Search among crystals of four elements for a target minimum direct gap

The aim was to find which of 14 crystals of four elements had a minimum direct gap of 0.44 eV, within 0.09 eV. The minimum direct gap was calculated with PBE+D3 in SIESTA 5.4.2 for one candidate at a time. These calculations were performed on structures relaxed in advance with PBE. Values of the mean atomic mass, already known for every candidate, are given in the table below.

```
candidate           mean atomic mass (u)
ZnAl6SiN8 (Pm)                     22.96
AlGaIn2Se6 (Cm)                    80.02
Cs2SnPbI6 (P4/m)                  135.31
Si2Ge3SnN8 (Pm)                    36.06
Cs2CdSnI6 (P4/m)                  125.83
Cs2GeSnI6 (P4/m)                  121.86
ZnCdHgTe3 (P3m1)                  126.86
AlCuNCl (P3m1)                     35.00
ZnCdHgS3 (Cm)                      79.09
Zn4CdSe4S (Imm2)                   72.19
MgZn2CdTe4 (Pm)                    97.23
Cs3Rb3Br2O2 (Fmmm)                 84.69
Mg2SiSnN4 (I-4)                    31.43
Cs2AgSbCl6 (Fm-3m)                 70.81
```

The choice of candidates was guided by earlier results for crystals of four elements, in which the minimum direct gap was mostly smaller where the mean atomic mass was higher.

1. For ZnCdHgTe3, the first candidate, the calculated minimum direct gap was 0.19 eV.
2. Being too low, the result led to the choice of Cs2GeSnI6, a crystal with a lower mean atomic mass of 121.86 u, which yielded 0.47 eV.

This crystal satisfied the requirement of 0.44 eV, and the search closed after two runs.